Here is how I found the thickness of a film with (10-10) faces at which Pd2Si (P-62m) has a mean nearest-neighbour distance of 2.3905 Å, to within 0.0020 Å. All runs were done with PBEsol in Quantum ESPRESSO. I should add that I can only run the calculations at 5.6, 11.2, 16.8 and 22.4 Å and at nothing in between.

To begin with I tried 22.4 Å, which gave 2.4343 Å. With the first run at the very end of the range and its value too high, there was just one direction left to go. 16.8 Å came next and gave 2.4271 Å. Going on in the same direction, to 11.2 Å, seemed the natural next step, since the last one had not gone far enough. The result there was 2.4107 Å. This was in the right direction but still short, so I continued to 5.6 Å and got 2.3901 Å. Since this lies within the tolerance, the search was complete after four runs.